Calculations at the PBE+D3(BJ) level in Quantum ESPRESSO 7.5 were used to locate the share of Bi replaced by Sb at which BiBrO (P4/nmm) attains a density of 6.12 g/cm³, to within 0.10 g/cm³. Runs can be carried out only at 0, 25, 50, 75 and 100 %, with no intermediate settings.

The search starts at 25 % with a result of 7.56 g/cm³.

This is too high, and since a single run does not show which direction to take, a second run was made at 75 %, giving 6.57 g/cm³.

The linear estimate based on the last two runs is about 98 %, and the closest setting that can be used, 100 %, gives 6.06 g/cm³.

The value is within the tolerance, which ends the search.